A crystal with a set Grüneisen parameter, sought among crystals that contain boron

We look among 11 crystals that contain boron for one with a Grüneisen parameter of 0.966, within 0.030. The candidates are calculated one after the other with PBEsol, using VASP 6.6.1.

Earlier calculations give the shear modulus for every candidate, as set out in the following table.

| candidate | structure | shear modulus (GPa) |
|---|---|---|
| Ga3BAs4 | P-43m | 52.49 |
| AlB2SbP2 | P3m1 | 72.73 |
| AlB2AsP2 | I-4m2 | 87.98 |
| Ga3BN4 | P-43m | 138.23 |
| Al2BAsP2 | I-4m2 | 53.26 |
| TiB | Pnma | 199.81 |
| LaRu3B2 | P6/mmm | 104.31 |
| Sc3PbB | Pm-3m | 70.43 |
| Sc2ZrB6 | R-3m | 220.18 |
| Hf2TiB6 | R-3m | 255.31 |
| AlBN2 | Cm | 165.59 |

For crystals that contain boron, previous results indicate that the Grüneisen parameter is mostly larger where the shear modulus is higher. The search makes use of this when choosing the next crystal.

Starting with AlBN2, we obtain a Grüneisen parameter of 1.007. That is too high, so the next candidate is a crystal with a lower shear modulus: Ga3BN4, whose shear modulus is 138.23 GPa. It gives 0.953. This crystal is therefore the one we were looking for, and no further candidates need checking.